**Picking, from crystals of three elements, a crystal with a chosen volume per atom**

Using VASP and r2SCAN, the volume per atom of 11 crystals of three elements is calculated candidate by candidate until one reaches 14.05 Å³ within 0.60 Å³. The mean atomic mass of each candidate is already known and listed below.

| candidate | structure | mean atomic mass (u) |
|---|---|---|
| Sn2TeSe | P4/mmm | 111.00 |
| CdHg3As8 | C222 | 109.46 |
| Ir2RuSi6 | P-3m1 | 72.67 |
| Nd2NiO4 | I4/mmm | 58.74 |
| Zr2Pb3O7 | I4/mmm | 76.34 |
| TaNb2P3 | C2/m | 76.61 |
| Sr3Mn2O8 | R-3m | 38.52 |
| Pb6SeS5 | P-3m1 | 123.54 |
| Ge5Te2S3 | I4/mmm | 71.45 |
| Cs3MnBr5 | I4/mcm | 94.80 |
| InNiAg2 | P3m1 | 97.31 |

Since earlier results for crystals of three elements show that a higher mean atomic mass mostly comes with a larger volume per atom, the mean atomic mass serves as a guide.

Starting with Cs3MnBr5, the calculation gives a volume per atom of 40.34 Å³.

To bring the result down, the search picks a crystal with a lower mean atomic mass: Sr3Mn2O8 (38.52 u). It gives 13.77 Å³.

That result matches the target of 14.05 Å³, and the search stops after two runs.